### Search for a target mean nearest-neighbour distance among crystals that contain tin

The search seeks, among 12 crystals that contain tin, one with a mean nearest-neighbour distance of 2.9509 Å to within 0.0300 Å, calculating each candidate in turn with MACE-MPA-0 in MACE. The table lists the known mean atomic mass of every candidate.

```
candidate	structure	mean atomic mass (u)
Au5Sn	C2	183.9
Ru3OsGeSn3	P1	115.3
CdSn3S4	Pm-3m	74.6
SnPbTe2	P4/mmm	145.3
AuSn	P2_1/m	157.8
SrSnO3	P6_3mc	50.9
LiCdPtSn	F-43m	108.3
Sn5Se2S3	Imm2	84.8
ZrCo2Sn	Heusler	82.0
La2NiSnO6	P4/mmm	55.1
MgSnSe2	P4/mmm	75.2
FeSn2	P4/mmm	97.8
```

Candidates are selected according to a trend among crystals that contain tin: earlier results show that a higher mean atomic mass mostly goes with a larger mean nearest-neighbour distance. For SrSnO3, the first candidate, the mean nearest-neighbour distance comes out as 2.1653 Å. Since the value is too low, AuSn follows, with its higher mean atomic mass of 157.8 u. The result is 2.8533 Å. The last two results, joined by a straight line, point to a mean atomic mass near 173.0 u. Among those left, Au5Sn at 183.9 u is closest, and it gives 2.9574 Å. It is thus the crystal sought, found after three runs.